Calculations with LDA in Elk are used to find the biaxial strain in the (001) plane that brings the band gap of SiPbO3 (cubic perovskite) to 1.538 eV, within 0.006 eV. Before these calculations, the structures had been relaxed with r2SCAN. Calculations are available only at the following settings: -4.5, -3, -1.5 and 0 %.

Starting at 0 %, the value comes out as 1.553 eV. A value that is too high at an extreme setting leaves one direction open. The search moves to -1.5 %, which gives 1.525 eV. Between the adjacent settings -1.5 % and 0 % the result passes through 1.538 eV, but neither setting gives a value within the tolerance. The best available choice is -1.5 %, at 1.525 eV. The target would be reached at about -0.8 % on a straight line between the two results.